### Finding a crystal with a wanted minimum optical phonon frequency among crystals that contain indium

Using PBEsol in the unnamed code, we will calculate the minimum optical phonon frequency of 9 crystals that contain indium one by one until we find one at 125 cm⁻¹, allowing a deviation of 3 cm⁻¹.

The table below collects the volume per atom for all candidates, known from earlier calculations.

```
candidate    structure  volume per atom (Å³)
In5Sb2P3         I-4m2                  28.8
ZrInNi2       P6_3/mmc                  15.6
In2S3           I4_1md                  30.1
Ga2InSb3          C222                  30.5
In2CoNi         P4/mmm                  14.8
GaInAsP         Pmc2_1                  23.9
GaIn3N4             Cm                  14.4
Sc5InN6           C2/m                  11.4
Al2In2SbAs3         Pm                  26.7
```

For crystals that contain indium, earlier results show a common pattern: when the volume per atom is larger, the minimum optical phonon frequency is mostly lower. Let's use that to pick candidates.

First on the list is ZrInNi2, which gives a minimum optical phonon frequency of 89 cm⁻¹.

Because the result is too low, we choose Sc5InN6, whose volume per atom of 11.4 Å³ is smaller. Its result is 127 cm⁻¹.

Here we have found the crystal we wanted, after two runs.